Calculations with SevenNet-l3i5 in SevenNet 0.13.0 are used to find, among 11 crystals of space group Pm, one whose mean nearest-neighbour distance is 2.3508 Å within 0.0200 Å. Candidates are taken one at a time. The search is guided by the mean atomic mass, known for all candidates and given below.

| candidate | mean atomic mass (u) |
|---|---|
| AlInAsP | 61.9 |
| Ga3InAs3P | 72.5 |
| TaNbCN | 75.0 |
| HfSi3Ge2C2 | 54.0 |
| NbBiSb2O10 | 50.4 |
| Ga4In2As5P | 76.2 |
| Ni2PdIrSi4 | 66.0 |
| WSnO5 | 54.6 |
| MgZn7Cd2Te10 | 99.1 |
| Si6GeC | 31.6 |
| Fe3CoB4 | 33.7 |

The choice is guided by earlier results for crystals of space group Pm: within that group, those with a higher mean atomic mass mostly show a larger mean nearest-neighbour distance.

The first calculation, for Ga3InAs3P, yields 2.4645 Å.

Since the result exceeds the target, Ni2PdIrSi4 is chosen next for its lower mean atomic mass of 66.0 u. Its value is 2.3473 Å.

This crystal matches the target within the tolerance and is the one sought.